### Search among crystals of four elements for a given effective hole mass

Among 11 crystals of four elements, a crystal with an effective hole mass of 2.827 mₑ is sought, within a tolerance of 0.030 mₑ. Each candidate is calculated in turn, with LDA in GPAW. The geometries were not relaxed in these calculations but taken from an earlier relaxation with rVV10.

The band gap of each candidate is known from earlier calculations and is listed below.

```
candidate   structure  band gap (eV)
Al2B2P3N        P-6m2            0.9
Sn4TeSeS2          Pm            0.5
ScGe2SbTe5       P3m1            0.4
ScGe2SbS5        P3m1            0.8
TiSnPb2O6        P4mm            1.0
Ge3SnSe2S2         Pm            0.9
GeSnSeS            Pm            0.6
Ge4Te2SeS          Pm            0.7
H4CN2O       P2_12_12            5.0
PtSn2Se3S3         Cm            0.4
Mo4Te3Se4S         Pm            0.6
```

Among crystals of four elements, a larger band gap has in earlier results mostly gone with a larger effective hole mass, and the selection is made accordingly.

1. Starting with ScGe2SbTe5, the result was 0.193 mₑ.
2. Too low. Following the rule of thumb, H4CN2O was chosen next for its larger band gap of 5.0 eV, and it gave 2.824 mₑ.

The result matches the target of 2.827 mₑ, so this is the crystal that was looked for. The search took two runs.